**Finding the biaxial strain in the (001) plane that gives TiSi (rock salt) a chosen volume per atom**

We want to know at which biaxial strain in the (001) plane the volume per atom of TiSi (rock salt) reaches 16.154 Å³, within 0.020 Å³. We answer this with PET-MAD-S 1.6 calculations in UPET. Runs are available at -1.5, -1, -0.5 and 0 % and at no other settings.

At -1.5 %, the starting point, the calculation yields 15.739 Å³. The value obtained so far is too low. Since stretching a crystal usually gives it more volume, the next run uses -0.5 %, which gives 16.025 Å³. From the last two results, a linear estimate places the target at roughly -0.05 %. The run at 0 %, the nearest available setting, yields 16.162 Å³. This is within the tolerance, so the search is complete.

All runs discussed so far are collected in the following table, in the order they were carried out.

| strain (%) | volume per atom (Å³) |
|---|---|
| -1.5 | 15.739 |
| -0.5 | 16.025 |
| 0 | 16.162 |